Sought: the strain along [110] under uniaxial stress that gives CuBSe2 (I-42d) a density of 5.87 g/cm³, within 0.01 g/cm³. All runs were made with PBEsol in the unnamed plane-wave code. No settings other than -3, -1.5, 0, +1.5 and +3 % were considered in the calculations.

The search is started at 0 %, where 5.83 g/cm³ is obtained. The next run used -1.5 %, which gave 5.87 g/cm³. This setting was chosen on the side indicated by physics, since stretching a crystal usually lowers its density and the preceding value was too low. The target 5.87 g/cm³ is thereby reached within the tolerance, and no further runs were made.